# Finding a crystal with a given volume per atom among crystals that contain oxygen

Below, 16 crystals that contain oxygen are examined one at a time until one has a volume per atom within 0.300 Å³ of 12.971 Å³. Each volume per atom is calculated with SevenNet-0+D3(BJ) in SevenNet 0.13.0.

For all candidates the mean atomic mass is already known. It is listed here.

| candidate | structure | mean atomic mass (u) |
|---|---|---|
| Si3SnO8 | C2/m | 28 |
| Si3GeO8 | P321 | 24 |
| In2BrClO2 | Pmm2 | 63 |
| HfSiGe2O8 | Immm | 40 |
| ZrHfO4 | Cmmm | 56 |
| LiNbO3 | R3c | 30 |
| Li6PClO5 | F-43m | 14 |
| Ba3HfTi2O9 | Cmm2 | 55 |
| MgHf2ZnO6 | R3 | 54 |
| KLiMn3O6 | C2 | 28 |
| AlGaIn2O6 | R3 | 42 |
| NaCeTi2O6 | Fm-3m | 35 |
| MgZrTiO5 | Cmc2_1 | 30 |
| Sr2ZrPbO6 | Fm-3m | 57 |
| La2YCu3O6 | C2/m | 54 |
| BiClO | P4/nmm | 87 |

We rely on a trend seen in earlier results for crystals that contain oxygen. Those with a higher mean atomic mass mostly have a larger volume per atom.

We start with BiClO. Its volume per atom is 18.559 Å³. The value is too high, which points to a lower mean atomic mass. The next choice, ZrHfO4 at 56 u, yields 12.841 Å³. That matches the target of 12.971 Å³, so this crystal is the one sought.